At what biaxial strain in the (0001) plane does the mean nearest-neighbour distance of LiGaSeS (P3m1) reach 2.393 Å, within 0.001 Å? We answer this with PBE+D3(BJ) calculations in the unnamed plane-wave code. Calculations can only be run at the following settings: -2, -1, 0, +1 and +2 %.

We started at +2 %, which gives 2.402 Å. At this stage the value is too high. Given that stretching a crystal usually moves its atoms apart, the next setting is 0 %, at 2.396 Å.

A straight line through the last two runs reaches the target at about -1.0 %. The nearest available setting is -1 %, which gives 2.393 Å. That falls within the tolerance, which ends the search after three runs.